# The change in volume per atom across point defects in crystals that contain arsenic and the crystal closest to a target

Which of these 12 point defects in crystals that contain arsenic has a change in volume per atom of −1.08 %, within 0.10 %? We calculate the change in volume per atom one candidate at a time with PET-OMat-S in UPET 0.3.1. For each candidate, the distance to the site's neighbours is already known from earlier calculations, as listed here.

```json
[
  {"candidate": "LuAsO4", "crystal structure": "I4_1/amd", "defect": "P-doped, cell of 48 atoms", "mean distance to neighbours (Å)": 1.56},
  {"candidate": "BaCd2As2", "crystal structure": "P-3m1", "defect": "16.7% Al", "mean distance to neighbours (Å)": 2.60},
  {"candidate": "Al2SbAs", "crystal structure": "C222", "defect": "Si-doped, cell of 24 atoms", "mean distance to neighbours (Å)": 2.55},
  {"candidate": "AlGa4As5", "crystal structure": "R3m", "defect": "Sn-doped, cell of 30 atoms", "mean distance to neighbours (Å)": 2.65},
  {"candidate": "GaIn5As4P2", "crystal structure": "Pm", "defect": "Sn-doped, cell of 24 atoms", "mean distance to neighbours (Å)": 2.65},
  {"candidate": "RbCa2AsSe", "crystal structure": "I-4m2", "defect": "Br-doped, cell of 25 atoms", "mean distance to neighbours (Å)": 2.90},
  {"candidate": "CuAsS", "crystal structure": "Pnma", "defect": "Cl-doped, cell of 24 atoms", "mean distance to neighbours (Å)": 2.56},
  {"candidate": "Al2In6AsN7", "crystal structure": "Cm", "defect": "Mg-doped, cell of 32 atoms", "mean distance to neighbours (Å)": 2.12},
  {"candidate": "AlGa5As6", "crystal structure": "R3", "defect": "Si-doped, cell of 24 atoms", "mean distance to neighbours (Å)": 2.41},
  {"candidate": "Al4As3P", "crystal structure": "Pmm2", "defect": "Sb-doped, cell of 32 atoms", "mean distance to neighbours (Å)": 2.63},
  {"candidate": "AlGa2As3", "crystal structure": "P3m1", "defect": "Si-doped, cell of 36 atoms", "mean distance to neighbours (Å)": 2.44},
  {"candidate": "BAs", "crystal structure": "zinc blende", "defect": "In-doped, cell of 54 atoms", "mean distance to neighbours (Å)": 2.42}
]
```

Earlier results for point defects in crystals that contain arsenic show that those with a larger distance to the site's neighbours mostly have a larger change in volume per atom. We use this to choose the next candidate. Starting with Si-doped AlGa5As6, we get −0.39 %. Too high, which points to a smaller distance to the site's neighbours. Mg-doped Al2In6AsN7, at 2.12 Å, gives −1.16 %. That is close enough to −1.08 %. This crystal is the answer, and the search took two runs.